Calculations with SevenNet-0, run in SevenNet, are used here to find the strain along [111] under uniaxial stress that brings the transverse strain of MnGaNi2 (Heusler) to −0.211 % within 0.040 %. The calculations can only be run at a fixed set of settings: -1.5, -0.75, +0.75 and +1.5 %.

The first run, at −0.75 %, gives 0.227 %. The result so far is too high, and physics points the way: a crystal that is stretched in one direction usually shrinks across it. Moving accordingly to +1.5 % gives −0.444 %. Going by a straight line through the last two runs, the target should be near +0.72 %. The nearest setting, +0.75 %, produces −0.224 %. That is within the tolerance, so the search ends after three runs.